Calculations with PBEsol in Quantum ESPRESSO 7.5 are used to find out which biaxial strain in the (11-20) plane brings the transverse speed of sound of ZnS (wurtzite) to 2.723 km/s, to within 0.005 km/s. Calculations can only be carried out at the following settings: -3, -2, -1 and 0 %.

The search starts at 0 %, where the result is 2.833 km/s. Since the first result was too high and it came from the setting at the very end of the range, the search had to move in the only direction left. This led to -2 %, which gave 2.771 km/s. From the last two runs, a straight line would reach the target near -3.5 %. Since the nearest available setting is -3 %, the next run uses it and gives 2.726 km/s. With 2.726 km/s at -3 %, the target is met, and the search ends after three runs.